We have 8 crystals of four elements and want one with a shear modulus of 93.43 GPa, within 3.00 GPa. The shear modulus is calculated for one candidate at a time, with SevenNet-0 using SevenNet 0.13.0.

The following table shows the mean nearest-neighbour distance of the candidates, as found in earlier calculations.

<table>
<tr><th>candidate</th><th>structure</th><th>mean nearest-neighbour distance (Å)</th></tr>
<tr><td>BaPbBr2F2</td><td>R-3m</td><td>2.901</td></tr>
<tr><td>Zn2SiSnO6</td><td>R3</td><td>1.888</td></tr>
<tr><td>BaCaZr2O6</td><td>Fm-3m</td><td>2.280</td></tr>
<tr><td>Cs2Ni2PdSe4</td><td>C2/m</td><td>2.663</td></tr>
<tr><td>BaNi2GeAs</td><td>C2/m</td><td>2.536</td></tr>
<tr><td>MgZnCd3O5</td><td>Cm</td><td>2.067</td></tr>
<tr><td>TiNb2Co8Mo</td><td>P3m1</td><td>2.471</td></tr>
<tr><td>SrCaNF</td><td>R3m</td><td>2.528</td></tr>
</table>

The choice is guided by earlier results for crystals of four elements. In these, a larger mean nearest-neighbour distance mostly comes with a lower shear modulus.

For the first candidate, BaPbBr2F2, the shear modulus is 7.29 GPa.

As the value falls short of the target, a crystal with a smaller mean nearest-neighbour distance is chosen next. This is MgZnCd3O5, at 2.067 Å, and the result is 26.27 GPa.

Below the target: a smaller mean nearest-neighbour distance is needed, and Zn2SiSnO6, at 1.888 Å, gives 91.35 GPa.

This matches the target within the tolerance, so this crystal is the one we were looking for.